### Biaxial strain in the (001) plane as a control on the band gap of Al2GaInO6 (Cm)

My aim in this section is to find the biaxial strain in the (001) plane at which Al2GaInO6 (Cm) attains a band gap of 3.86 eV, to within 0.01 eV. The calculations were done with HSE06@PBE, using GPAW 26.7.0. The geometries come from an earlier relaxation with PBE. The available data are limited to the settings -1, 0, +1 and +2 %.

The first run, at +2 %, gives 3.67 eV.

I began at one end of the range of settings, and the result there was too low. All remaining candidates lie on the opposite side, so the second run uses 0 %. It gives 3.86 eV.

With this result inside the tolerance, no further runs are needed. The search took two runs.